To find which of 12 crystals of space group Pmm2 that contain silicon reaches a formation energy of -0.3222 eV/atom, to within 0.0200 eV/atom, the candidates go through LDA calculations in GPAW 26.7.0 one at a time.

Earlier calculations give the mean nearest-neighbour distance of each candidate, as listed below.

| candidate | mean nearest-neighbour distance (Å) |
|---|---|
| HfTiW2Si4 | 2.5637 |
| ZrTaSiGe | 2.6260 |
| SiGe2Sn | 2.4687 |
| ZrTiSiGe | 2.6036 |
| SiGe7 | 2.4066 |
| WMoSiC | 2.2584 |
| TiNbW2Si4 | 2.5515 |
| ZrVSiGe | 2.5378 |
| ZrNbSiGe | 2.6298 |
| SiGe2Pb | 2.4937 |
| ZrTa3Si4 | 2.6237 |
| Si4Ge3Sn | 2.4088 |

Within crystals of space group Pmm2 that contain silicon, earlier results link a larger mean nearest-neighbour distance to a lower formation energy in most cases. That link steers the choice. First up is SiGe2Sn, which gives 0.0760 eV/atom. The value is above the target, so the next choice is ZrNbSiGe, with a larger mean nearest-neighbour distance of 2.6298 Å, and it gives -0.5001 eV/atom. If the last two results are joined by a straight line, the target falls at a mean nearest-neighbour distance of roughly 2.5801 Å. Of the remaining crystals, HfTiW2Si4 (2.5637 Å) is nearest, and it yields -0.3100 eV/atom. The answer is HfTiW2Si4: its value of -0.3100 eV/atom meets the target, found after three runs.